The target is a volume per atom of 17.5 Å³, with a tolerance of 0.3 Å³. We compute candidates from 9 crystals that contain nickel one after the other, using PBE in VASP 6.6.1.

The candidates and their known mean atomic mass are:

```
candidate            mean atomic mass (u)
HfNiB4 (Pbam)                          47
Ni3Cu (I4/mmm)                         60
FeCo2Ni2Ru (Pm)                        65
MgNi (CsCl type)                       41
ErNi4Ge12 (Im-3)                       75
FeCo3Ni3Ru (P-4m2)                     64
Co4NiCu (Cm)                           60
CoNi2PtSi4 (P2_1/m)                    60
Ni4Hg3Sn3 (P2/m)                      119
```

Among crystals that contain nickel, a higher mean atomic mass mostly goes with a larger volume per atom, according to earlier results. We use this to pick the next candidate.

The search opens with Co4NiCu. Its volume per atom is 11.0 Å³. To raise the result, we pick Ni4Hg3Sn3, whose mean atomic mass is higher at 119 u. The calculation gives 18.5 Å³. This is too high, so we take a crystal with a lower mean atomic mass next: ErNi4Ge12, whose mean atomic mass is 75 u. It gives 17.3 Å³. This crystal is the one the search looks for, and the search ends after three runs.